The elastic constant C12 is to be 152.4 GPa, within 4.0 GPa, for one of 12 crystals that contain zinc. Candidates are calculated singly with SevenNet-l3i5, using SevenNet.

For reference, earlier calculations provide the volume per atom of every candidate:

| candidate | structure | volume per atom (Å³) |
|---|---|---|
| ScZn2AuPd4 | R-3m | 15.858 |
| Mn3Zn2Au | P-3m1 | 14.693 |
| HfZn2GeO6 | R3 | 10.861 |
| Zn2SeS | P3m1 | 21.980 |
| Mg5Zn2O7 | I4/mmm | 9.816 |
| ZnTe | zinc blende | 29.587 |
| MgZn2SiO5 | P4/nmm | 10.918 |
| MgSc4ZnO8 | F-43m | 12.224 |
| Mg3Zn2Se2S3 | R3m | 23.388 |
| MgZnAl4O8 | F-43m | 9.755 |
| Ca2MgZn3O6 | R3 | 13.993 |
| ZnCuAs | half-Heusler | 17.180 |

For crystals that contain zinc, earlier results show the elastic constant C12 is mostly lower where the volume per atom is larger. That points the way. The first candidate is Zn2SeS. Its elastic constant C12 comes out at 50.1 GPa. The result is too low, so a crystal with a smaller volume per atom comes next: MgZnAl4O8, with a volume per atom of 9.755 Å³. It gives 148.8 GPa. That matches the target within the tolerance, and the search is complete after two runs.